The goal is a lattice parameter a of 7.39 Å for ZnInAsTe (R3m), within 0.01 Å. We vary the share of As replaced by P and calculate each setting with r2SCAN in the unnamed plane-wave code. We pick the answer from 0, 33.3, 66.7 and 100 %, because those are the only settings we can run.

At 0 %, the first calculation yields 7.49 Å. Our first run sits at an extreme setting, and its value comes out too high. Only settings on one side remain, so we try 33.3 % next, which gives 7.44 Å.

From the last two runs, a linear estimate gives about 67 %. The nearest setting we can use is 66.7 %, and it gives 7.39 Å. That is close enough to the target of 7.39 Å, and the search ends.